# Among crystals of space group R3 that contain oxygen, one crystal with the wanted elastic constant C33

This search covers 15 crystals of space group R3 that contain oxygen. The target is an elastic constant C33 of 246.4 GPa, within 6.0 GPa, calculated with rigid-ion Morse in LAMMPS 22 Jul 2025 for one candidate at a time.

The mean nearest-neighbour distance of every candidate is known from previous calculations and is tabulated as follows.

```
candidate       mean nearest-neighbour distance (Å)
BaFe2SnO6                                    2.0386
ZrTiCoNiO6                                   1.9863
ZrTiNi2O6                                    1.9843
Mg2Zn2Ge3SnO12                               1.9057
BaTiFe2O6                                    1.9896
MgZnGe2O6                                    1.8762
SrSc2TiO6                                    2.0385
MnZnSn2O6                                    2.0279
Mg2ZrGeO6                                    1.9458
MgZn5O6                                      1.9629
ZrZn2GeO6                                    1.9416
Ti2MnZnO6                                    1.9362
LiAlSn2O6                                    1.9667
ZrMn2GeO6                                    1.9679
CrFe3O6                                      1.9160
```

Among crystals of space group R3 that contain oxygen, a larger mean nearest-neighbour distance has in earlier results mostly gone with a lower elastic constant C33. The search makes use of this.

The search begins with LiAlSn2O6. Its elastic constant C33 is calculated as 287.0 GPa. The result exceeds the target, so the search turns to a larger mean nearest-neighbour distance. With BaTiFe2O6, whose mean nearest-neighbour distance is 1.9896 Å, the value is 259.6 GPa. As the value is above the target, SrSc2TiO6 is tried next, having a larger mean nearest-neighbour distance (2.0385 Å). It yields 248.3 GPa. This matches the target of 246.4 GPa within the tolerance, so the search is complete.